Screening films that contain cadmium by surface energy

This search asks which of 11 films that contain cadmium has a surface energy of 0.322 J/m² to within 0.030 J/m². Candidates are calculated one by one with MACE-MPA-0+D3(BJ), using MACE. From earlier calculations, the candidates have the following mean nearest-neighbour distances.

```
candidate           crystal structure    film  mean nearest-neighbour distance (Å)
La2CdSnO6(001)                 P2_1/c  12.0 Å                               2.1484
CdTiO3(10-11)                     R-3  13.0 Å                               1.9319
ZnCdO2(11-20)                     R3m   3.4 Å                               1.9293
CdO(10-10)                   wurtzite  12.6 Å                               2.1714
CdSbS2Br(010)                    C2/m   3.9 Å                               2.5367
Cd2PCl(11-20)                    P3m1   8.6 Å                               2.5306
Cd2As2O7(110)                    C2/m   5.5 Å                               1.8143
Zn4CdTeSe4(100)                  Imm2   8.2 Å                               2.4649
CdSiN2(11-20)                     R3m   6.3 Å                               1.8221
MnCdSe2(11-20)                    R3m   4.3 Å                               2.5149
MgCd4Te2Se3(11-20)                R3m   4.4 Å                               2.6200
```

Earlier results for films that contain cadmium show that those with a larger mean nearest-neighbour distance mostly have a lower surface energy. This guides the choice of candidates.

First we calculate Cd2As2O7(110) and obtain 0.650 J/m². This is too high, so we go to a crystal with a larger mean nearest-neighbour distance: La2CdSnO6(001), whose mean nearest-neighbour distance is 2.1484 Å. It gives 1.096 J/m². This goes against the rule of thumb, since La2CdSnO6(001) moved away from the target. The mean nearest-neighbour distance is clearly not the only factor, and the search goes on. We need a lower value, so we choose CdSbS2Br(010) with its larger mean nearest-neighbour distance of 2.5367 Å. It gives 0.318 J/m². That meets the target: CdSbS2Br(010), with 0.318 J/m², found after three runs.